Among 8 point defects in crystals that contain sulfur, I searched for one with a change in volume per atom of -0.60 %, within 0.10 %. The calculations used PW91 in SIESTA 5.4.2, one candidate per run. I looked up the distance to the site's neighbours for each candidate in earlier calculations. The table below lists them.

```
candidate	crystal structure	defect	mean distance to neighbours (Å)
CdPb3S4	Pmmm	16.7% Sb	2.84
LiCo2S2O2	Cm	25% P	2.27
Cd2SeS	P3m1	16.7% Ag	2.64
ZnS	Imm2	12.5% P, +0.75% biaxial strain in the (110) plane	2.32
Ni3S4	Fd-3m	8.33% Ga	2.43
CdZnS2	P3m1	Mg-doped, cell of 36 atoms	2.50
Zn2SeS	Pmn2_1	12.5% As	2.43
Zn8SeS7	Pm	6.25% Al	2.34
```

For point defects in crystals that contain sulfur, earlier results link the two properties in opposite directions. Those with a larger distance to the site's neighbours mostly have a smaller change in volume per atom. I picked candidates on that basis.

The search began with Zn2SeS with 12.5% As. That gives 0.96 %. Too high, so I picked Mg-doped CdZnS2, whose distance to the site's neighbours is larger at 2.50 Å. Its result is 0.96 %. The result is above the target. I moved to a crystal with a larger distance to the site's neighbours, Cd2SeS with 16.7% Ag with 2.64 Å. It comes out at -1.43 %. I stopped the search after three runs without a match. We were aiming for -0.60 %. The results and the search rule put the wanted distance to the site's neighbours between 2.50 Å and 2.64 Å. No candidate left untried has a distance to the site's neighbours in that window. The closest was Cd2SeS with 16.7% Ag, with -1.43 %.